## Cd2SeS (P3m1): finding the strain along [0001] under uniaxial stress that gives a chosen volume per atom

I looked for the strain along [0001] under uniaxial stress at which Cd2SeS (P3m1) has a volume per atom of 25.74 Å³, allowing 0.01 Å³ either way, and used LDA in VASP for every run. The settings are limited to 0, +0.5, +1 and +1.5 %, so any run has to use one of them.

I started at 0 %, which gave 25.66 Å³. At this point the result was too low. It is known that stretching a crystal usually gives it more volume, and that told me which side to search on. The next setting was +1 %, with a result of 25.75 Å³.

Since this lies within the tolerance, no further runs were needed. The search took two runs in total. Between the runs, an interpolation puts the exact value of 25.74 Å³ at about +0.889 %.